The mean nearest-neighbour distance of Ba2TiSnO6 (P4/mmm) depends on the biaxial strain in the (110) plane. We look for the biaxial strain in the (110) plane at which it equals 2.193 Å, within 0.001 Å. All runs use PET-OMat-S in UPET 0.3.1. Runs are possible only at the settings -1, -0.5, 0, +0.5 and +1 %.

A first calculation at -1 % yields 2.182 Å.

We have a value that is too low. It is known that stretching a crystal usually moves its atoms apart. That points the search toward 0 %. With 0 % we obtain 2.193 Å. That is close enough to 2.193 Å. No further run is needed.